# Looking through crystals that contain titanium for a given minimum direct gap

The goal is a minimum direct gap of 4.99 eV, within 0.20 eV, found among 10 crystals that contain titanium. The minimum direct gap of each candidate is calculated in turn with HSE03 in VASP 6.6.1. The crystal structures were relaxed beforehand with PBEsol. Already known for all candidates is the mean atomic mass, listed below.

| candidate | structure | mean atomic mass (u) |
|---|---|---|
| SrTi2PbO6 | I4mm | 49 |
| BaTiS3 | P4mm | 56 |
| Ti2GaTlS6 | Pmm2 | 56 |
| MgTiO3 | R-3 | 24 |
| TiPtGe | half-Heusler | 105 |
| Zr2HfTiO8 | I-42m | 45 |
| Sr2ZrTiO6 | P4mm | 41 |
| NaHfTiBiO6 | F-43m | 55 |
| TiGeO4 | Pnc2 | 31 |
| TiGe | zinc blende | 60 |

The choice is guided by earlier results for crystals that contain titanium. There, crystals with a higher mean atomic mass mostly had a smaller minimum direct gap. For NaHfTiBiO6, the first candidate, the calculation gives 2.35 eV. The result is too low. We move to MgTiO3, whose mean atomic mass is lower at 24 u, and get 4.98 eV. This crystal meets the target, and we stop.